# Finding the share of Ni replaced by Co at which AlNi (R-3m) reaches a target lattice parameter c

Using PBEsol in VASP, we look for the share of Ni replaced by Co that brings the lattice parameter c of AlNi (R-3m) to 11.579 Å, within 0.002 Å. What we have to work with is a fixed set of settings, namely 0, 6.25, 12.5 and 25 %.

We start at 12.5 %, which gives 11.570 Å. The value falls short, and with only one point we don't know which way to go. A second run at 6.25 % gives 11.571 Å.

That moved the right way but not far enough, so we go further, to 0 %, and get 11.583 Å. The target of 11.579 Å lies between the results for the neighbouring settings 0 % and 6.25 %, and since there is nothing available between them and neither result is within the tolerance, no setting meets the target. The closest is 0 %, with 11.583 Å. A straight line between the two would hit the target at about 2.1 %.